Among 11 crystals that contain calcium, the aim is to find one with a longitudinal speed of sound of 5.81 km/s, within 0.10 km/s, calculating one candidate at a time with PBEsol in the unnamed plane-wave code.

The table below lists the mean nearest-neighbour distance of each candidate, taken from earlier calculations.

| candidate | mean nearest-neighbour distance (Å) |
|---|---|
| Ca2Ge (antifluorite) | 3.081 |
| BaSrCa2Sb2O (I4mm) | 2.776 |
| Ca6SiGeO2 (P4/mmm) | 2.524 |
| CaCdBiF (P4/nmm) | 2.694 |
| CaCuAuSn2 (P2/m) | 2.735 |
| Ca3PbF8 (Pm-3m) | 2.385 |
| Ca2GeO4 (P2_1/c) | 1.915 |
| CaLa2SiO6 (R-3) | 1.967 |
| Ca2ZnO3 (P-3m1) | 2.274 |
| CaIn2Te4 (I-4) | 2.843 |
| SrCa (Pmma) | 3.975 |

Among crystals that contain calcium, a larger mean nearest-neighbour distance has mostly gone with a lower longitudinal speed of sound in earlier results, and the choice of candidates follows this. Starting with CaCdBiF, the calculation gives 3.17 km/s. The result is too low, so the next candidate should have a smaller mean nearest-neighbour distance: Ca2GeO4, at 1.915 Å, which gives 5.75 km/s. Since the result is close enough to the target of 5.81 km/s, this is the crystal sought, found after two runs.